# Selecting among crystals that contain zirconium by effective electron mass

Which of 8 crystals that contain zirconium has an effective electron mass of 0.346 mₑ, within 0.040 mₑ? The candidates were calculated one at a time with mBJ in VASP 6.6.1 to answer this. Before these calculations, all structures were relaxed with PBEsol. Earlier calculations give the minimum direct gap of every candidate, and these values are collected in the following table.

```
candidate,structure,minimum direct gap (eV)
Mg2ZrSnO6,Fm-3m,3.228
BaZrAl2O6,P4/mmm,2.997
ZrO2,Pca2_1,4.947
ZrHf2O6,C222,6.429
SrZrAl2O6,P4/mmm,3.212
ZrHgCO,P3m1,2.769
ZrSnPb2O6,I4mm,3.698
ZrHf3Se8,P-42m,1.096
```

The choice of candidates was guided by a trend seen earlier for crystals that contain zirconium: where the minimum direct gap is larger, the effective electron mass is mostly larger as well.

The search begins with BaZrAl2O6, which gives an effective electron mass of 0.824 mₑ.

Being too high, the result leads to ZrHf3Se8, a candidate with a smaller minimum direct gap of 1.096 eV. Its calculation gives 0.323 mₑ.

This is the crystal the search was looking for, so no further candidates were examined.